Runs with PBEsol in VASP are used to find the biaxial strain in the (001) plane at which NiPdPt2Si4 (Pm) has a volume per atom of 14.13 Å³, to within 0.03 Å³. Calculations are available only at the following settings: -1, 0, +1 and +2 %.

The search begins at 0 %, which gives 14.05 Å³. Because stretching a crystal usually gives it more volume, a value that is too low points the search towards +1 %, where the result is 14.19 Å³. Here the search finishes with no setting inside the tolerance. The results for 0 % and +1 %, which sit next to each other among the available settings, bracket the target of 14.13 Å³. The nearest result is that of +1 %, 14.19 Å³, and a linear estimate puts the target at about +0.6 %.